This brief looks for the biaxial strain in the (0001) plane at which LiScS2 (R-3m) has a maximum zone-centre phonon frequency without LO shift of 368.8 cm⁻¹, to within 1.0 cm⁻¹. The calculations use PBEsol and are run with Quantum ESPRESSO. For reference, the available settings are -3, -2, -1 and 0 %, and no others.

At −1 %, the first calculation yields 371.9 cm⁻¹.

With the value too high and only one point so far, we add a run at −2 %, which gives 378.6 cm⁻¹.

The value moved away from the target. We therefore turn to 0 %, on the other side, which gives 364.8 cm⁻¹.

The search ends without a match. The target of 368.8 cm⁻¹ lies between the results for −1 % and 0 %, two neighbouring settings, but neither is within the tolerance. The closest is −1 %, with 371.9 cm⁻¹. A straight line between the two results reaches the target at about −0.6 %.

For reference, the runs above are collected below in the order they were made.

```
strain (%)  max. phonon at Γ, no LO shift (cm⁻¹)
−1                                         371.9
−2                                         378.6
0                                          364.8
```